At what strain along [001] under uniaxial stress does HfTi2CN2 (I4/mmm) reach a density of 8.31 g/cm³, to within 0.01 g/cm³? To find out, we run r2SCAN calculations in the unnamed code at several settings. The settings available for a run are -4.5, -3, -1.5 and 0 %, and nothing in between.

Our first setting is 0 %, which gives 8.23 g/cm³. The result so far is too low. Since stretching a crystal usually lowers its density, the next run moves to −1.5 %, which gives 8.31 g/cm³. This meets the target within the tolerance. The search took two runs in total.